# Tuning the volume per atom of Al3SbAs2 (P3m1) by strain along [1-100] under uniaxial stress

This search finds the strain along [1-100] under uniaxial stress that brings the volume per atom of Al3SbAs2 (P3m1) to 24.92 Å³, with a tolerance of 0.02 Å³. All runs were done with PBEsol in VASP. Only the settings -1.5, -0.75, 0, +0.75 and +1.5 % can be used here, so any value in between has to be judged from these runs.

At 0 %, the result is 24.96 Å³. At this point the result is too high. It is known that stretching a crystal usually gives it more volume. Following that, the next run uses −1.5 %, and the value there is 24.77 Å³.

With the target bracketed by −1.5 % and 0 %, we choose −0.75 % in between. This gives 24.87 Å³. No setting meets the tolerance. The target of 24.92 Å³ lies between the results for −0.75 % and 0 %, which are neighbours among the available settings, but neither is close enough. The closest is 0 %, at 24.96 Å³. A straight line between the two results reaches the target at about −0.33 %.